For Nb3W2Mo (P3m1), which strain along [11-20] under uniaxial stress gives a density of 12.16 g/cm³ within 0.01 g/cm³? Calculations with PBE in VASP 6.6.1 decide. Given: calculations can be carried out at -1.6, -0.8, 0, +0.8 and +1.6 % and at no intermediate or further setting.

Run 1 (+1.6 %): 12.10 g/cm³.

It is known that stretching a crystal usually lowers its density. With the value too low, the search moves to +0.8 %, which gives 12.13 g/cm³.

Estimate (straight line, last two runs): 0.00 %. Available setting closest to it: 0 %, with 12.16 g/cm³.

The target is 12.16 g/cm³, and this result is within the tolerance. Total: three runs.